Let's find which strain along [110] under uniaxial stress brings the volume per atom of GaInN2 (P-4m2) to 13.42 Å³, within 0.01 Å³. The calculations use PBEsol in VASP. The set of possible runs is limited to 0, +1, +2 and +3 %.

Starting at 0 %, the result is 13.31 Å³. The value so far is too low. We know that stretching a crystal usually gives it more volume, so the next setting should lie on the side that corrects this. That points to +1 %, which gives 13.35 Å³.

Using a straight line through the two latest runs, we'd expect the target at about +2.8 %. We run the nearest setting, +3 %, and get 13.42 Å³. So the result falls within the tolerance, and the search is finished after three runs.